Which of the crystals that contain oxygen reaches the target effective electron mass

Which of 11 crystals that contain oxygen reaches an effective electron mass of 0.686 mₑ within 0.010 mₑ? We answer this by calculating each candidate in turn with MS2 in VASP. Before these calculations, we relax the crystal structures with PBE.

The table below lists the minimum direct gap of every candidate from earlier calculations.

| candidate | structure | minimum direct gap (eV) |
|---|---|---|
| La2LuYO6 | Pm | 4.294 |
| GeSnO4 | F-43m | 2.142 |
| ZrGeO4 | Cmmm | 1.587 |
| LaAlO3 | I4/mcm | 3.854 |
| HfGeO4 | Cmmm | 1.754 |
| BaTiO3 | P4mm | 2.704 |
| ZrGeO4 | Pmn2_1 | 2.068 |
| HfPbO3 | I4/m | 2.466 |
| SnPbO3 | I4/m | 1.852 |
| SiGeO4 | P2_1 | 4.362 |
| La2LuAlO6 | P4/mmm | 2.448 |

The choice follows a trend in earlier results for crystals that contain oxygen: a larger minimum direct gap usually comes with a larger effective electron mass.

1. The first candidate is ZrGeO4 (Cmmm), and its effective electron mass comes out as 0.354 mₑ.
2. Too low. The next candidate, BaTiO3, has a larger minimum direct gap (2.704 eV) and yields 0.681 mₑ.

That matches the target of 0.686 mₑ, and the search stops after two runs.